Among 17 crystals that contain tin, we looked for one with a density of 6.46 g/cm³, within 0.20 g/cm³. The density was calculated with r2SCAN in VASP 6.6.1, candidate by candidate. The mean atomic mass was already known for every candidate. It is listed below.

| candidate | mean atomic mass (u) |
|---|---|
| Ge4Sn (C2/m) | 81.8 |
| CuAgAuSn (P3m1) | 121.8 |
| SnSbPS6 (R3) | 51.5 |
| ZnSn3 (P6_3/mmc) | 105.4 |
| Si5Sn2C3 (Cm) | 41.4 |
| Si3Ge3SnC (R3m) | 54.1 |
| KBaNbSnO6 (F-43m) | 48.4 |
| MnNiRhSn (F-43m) | 83.8 |
| HfSn3S8 (R-3m) | 65.9 |
| Si3Sn2 (Cm) | 64.3 |
| In4Ag3Sn (P4mm) | 112.7 |
| SiGe2Sn3O12 (P2) | 40.1 |
| Ge3SnPb2 (I-4m2) | 125.2 |
| BaSrHfSnO6 (F-43m) | 61.8 |
| GeSn3Se4 (Imma) | 93.1 |
| HfSn2Pb3S9 (Cmmm) | 88.4 |
| ScSn2BiO6 (Amm2) | 58.7 |

Earlier results for crystals that contain tin showed a pattern. Those with a higher mean atomic mass mostly had a higher density. This guided the choice.

First came BaSrHfSnO6. Its density was 7.35 g/cm³. Too high. The next candidate needed a lower mean atomic mass. KBaNbSnO6 had 48.4 u and gave 5.97 g/cm³. From the last two results, a straight line pointed to a mean atomic mass near 53.2 u. We took Si3Ge3SnC, whose mean atomic mass was 54.1 u. It gave 4.59 g/cm³. Si3Ge3SnC moved the result away from the target, contrary to the rule. Other things besides mean atomic mass mattered. The search went on. We are below the target. We therefore move to a higher mean atomic mass. The candidate ScSn2BiO6 has 58.7 u and gives 6.54 g/cm³. That result lay within the tolerance. This was the crystal looked for, found after four runs.